## Solving for the pressure at which SnTe (Pnma) reaches a target change in volume per atom

The pressure is varied for SnTe (Pnma). The aim is a change in volume per atom of −11.285 %, with a tolerance of 0.400 %. The unnamed code computes each run with rVV10. We can run the calculation at 1, 2, 3 and 4 GPa, and at no other setting.

We start at 2 GPa. The result is −6.623 %. The result exceeds the target. We need a second point to see the trend. At 3 GPa, the value is −9.085 %. From the last two runs, a straight line gives about 3.9 GPa. We take 4 GPa, the nearest setting. It returns −11.239 %. This is within the tolerance. The search ends.

The table lists every run described above, in the order in which it was made.

```
pressure (GPa)  change in volume (%)
2                             −6.623
3                             −9.085
4                            −11.239
```